I have 11 crystals that contain selenium to choose from and want one with a minimum direct gap of 2.34 eV, within 0.08 eV. The minimum direct gap is calculated with r2SCAN in GPAW, candidate by candidate. All structures come from an earlier relaxation with PBE.

The table below gives the mean atomic mass of each candidate, which is known in advance.

```
candidate           mean atomic mass (u)
HfSe2 (P4_2/nmc)                   112.1
AlInSe3 (R32)                       75.7
Ag2Au2SeS (Amm2)                   120.1
Li8SeS3 (Pm-3m)                     19.2
Ga2Tl2Te3Se (Fmm2)                 126.2
CdPbTeSe (P3m1)                    131.5
Na3Tl2Ag3Se4 (Cm)                   93.1
K8SeS3 (Pm-3m)                      40.7
BaAg2SnSe4 (I222)                   98.5
SnSe2 (I-42d)                       92.2
ScBiSeO2 (I4mm)                     73.0
```

I choose the next candidate using a trend from earlier results: in crystals that contain selenium, a higher mean atomic mass mostly comes with a smaller minimum direct gap.

1. I begin the search with Ag2Au2SeS and obtain a minimum direct gap of 0.24 eV.
2. The result lies below the target. Next I take K8SeS3, with a lower mean atomic mass of 40.7 u, and obtain 2.63 eV.
3. Since the value is too high, I choose a crystal with a higher mean atomic mass, namely ScBiSeO2 at 73.0 u. Its result is 2.34 eV.

This candidate is the one I wanted, found after three runs.